At which share of O replaced by S does the formation energy of Li2SnO3 (Cmc2_1) come to -1.68 eV/atom, within 0.05 eV/atom? This is answered with calculations using PBEsol in VASP 6.6.1. At settings other than 0, 16.7, 66.7, 83.3 and 100 %, no runs could be done.

A first run at 66.7 % results in -1.20 eV/atom.

This lies above the target. To find out which way to go, a second run is made at 100 %, and it gives -0.91 eV/atom.

A linear estimate from the last two runs puts the target at about 12 %, so the next run is at 16.7 %, the nearest setting available. It gives -1.65 eV/atom.

This is within the tolerance, so the search ended after three runs.